**Searching crystals of space group R3m for a chosen effective electron mass**

The search covers 13 crystals of space group R3m. Its aim is an effective electron mass of 0.31 mₑ, within 0.01 mₑ. Each step is one calculation with rSCAN in VASP. The crystal structures had been relaxed beforehand with PBE.

The following table shows the band gap for each candidate. The values come from earlier calculations.

| candidate | band gap (eV) |
|---|---|
| MgPbSeS | 1.129 |
| AlGaSbAs | 0.629 |
| Cd7SeS6 | 1.066 |
| ScBN2 | 2.845 |
| BaPbSeS | 2.029 |
| Si4GePbN8 | 1.275 |
| InBN2 | 1.048 |
| B2PN | 0.537 |
| YSc2In2N5 | 1.151 |
| AlBN2 | 3.734 |
| Al5As2P3 | 1.700 |
| Al2SbAs | 0.776 |
| MgCd4O5 | 0.323 |

This search draws on earlier results for crystals of space group R3m. In those, the effective electron mass was mostly larger when the band gap was larger. The next candidate is chosen accordingly.

For Si4GePbN8, the first candidate, the effective electron mass is 0.33 mₑ. The value is too high. The search moves to a smaller band gap. For MgPbSeS, with 1.129 eV, the result is 0.30 mₑ. The crystal matches the target within the tolerance. No further candidates are needed.